Calculations with PET-OMat-S in UPET 0.3.1 are used to find which of 16 crystals of four elements has a longitudinal speed of sound of 4.6 km/s, within 0.2 km/s. They are made for one candidate at a time.

We begin from the mean nearest-neighbour distance of the candidates, available from earlier calculations and listed below.

| candidate | mean nearest-neighbour distance (Å) |
|---|---|
| Fe9NiPdPt (Pm) | 2.50 |
| Cs2CuPbBr6 (Fm-3m) | 2.92 |
| TiWMoC2 (R3m) | 2.12 |
| Ba2MnTeO6 (Fm-3m) | 2.19 |
| FeCoRuGe (R-3m) | 2.50 |
| ZnHg5Se5S (Pm) | 2.61 |
| Sr2VSbO6 (Amm2) | 2.02 |
| MgZn2Cd2S5 (R3m) | 2.42 |
| Nb4BP2N (P-6m2) | 2.34 |
| CdGePN (P3m1) | 2.07 |
| HfTi3CrN5 (I4mm) | 2.08 |
| In4Sb2PN (R3m) | 2.54 |
| NiPdTeSe (P3m1) | 2.61 |
| KNdMgHg (F-43m) | 3.43 |
| V2SnPbH2 (Pmm2) | 2.21 |
| Hf2TiNb2C5 (I4mm) | 2.22 |

Among crystals of four elements, a larger mean nearest-neighbour distance has mostly gone together with a lower longitudinal speed of sound in earlier results, and the search makes use of this.

The search starts with KNdMgHg. Its longitudinal speed of sound is 2.7 km/s. Too low. Following the rule of thumb, we choose Cs2CuPbBr6, whose mean nearest-neighbour distance of 2.92 Å is smaller, and find 2.6 km/s. With Cs2CuPbBr6 the value moved the wrong way. The mean nearest-neighbour distance guides the search, but it does not decide everything, and we carry on. To bring the value up, we move to a smaller mean nearest-neighbour distance and take Fe9NiPdPt, at 2.50 Å. The calculation gives 4.6 km/s. This crystal is therefore the one we were looking for.